In this search, the setting that changes is the biaxial strain in the (010) plane, and the goal is a volume per atom of 12.393 Å³ for AlNi (C2/m), within 0.030 Å³. All runs use EAM in LAMMPS 22 Jul 2025. It helps to keep in mind that the calculations cover just -2, -1, 0, +1 and +2 %, and nothing beyond these settings.

The first run, at −1 %, gives 12.109 Å³. The value so far is too low. Since stretching a crystal usually gives it more volume, the next setting to try is +1 %, on the side this points to. It gives 12.402 Å³. The value now falls within the accepted range around the target, so the search is complete after two runs.